# Screening crystals of space group P-3m1 for a specified elastic constant C44

Exercise: which of 12 crystals of space group P-3m1 has an elastic constant C44 of 87.53 GPa, within 3.00 GPa? The elastic constant C44 is calculated with SevenNet-0 in SevenNet 0.13.0, one candidate at a time. Start from volume per atom, known for each candidate from earlier calculations.

| candidate | volume per atom (Å³) |
|---|---|
| Al6Co2Ni | 14.928 |
| ZrMoN2 | 10.966 |
| Ca2PbH6 | 13.359 |
| NbAl4C4 | 11.610 |
| HfNbIn2Si2 | 19.003 |
| ScAlAg2O4 | 12.806 |
| Ni3RuSi2 | 11.651 |
| Ba2CaHf3O9 | 14.503 |
| ZnPtSi2 | 16.992 |
| HfTiN2 | 10.707 |
| Zr2MoN3 | 11.534 |
| CrPdSb2 | 20.983 |

For crystals of space group P-3m1, earlier results show that those with a larger volume per atom mostly have a lower elastic constant C44, so the choice follows volume per atom. First, ZnPtSi2. Its elastic constant C44 comes out as 9.48 GPa. Since the value is too low, HfTiN2 follows, its volume per atom being smaller at 10.707 Å³. It yields 114.92 GPa. A linear estimate places the target at about 12.340 Å³ in volume per atom. Of the remaining crystals, ScAlAg2O4 (12.806 Å³) is nearest. Result: 14.28 GPa. The last two results, on a straight line, meet the target at a volume per atom of about 11.278 Å³. Nearest among those left: Zr2MoN3, 11.534 Å³, giving 74.35 GPa. By a straight line through the last two points, the target needs a volume per atom near 11.255 Å³. ZrMoN2, with 10.966 Å³, is closest among the rest and yields 88.13 GPa. Its value matches 87.53 GPa within the tolerance, so this is the crystal looked for.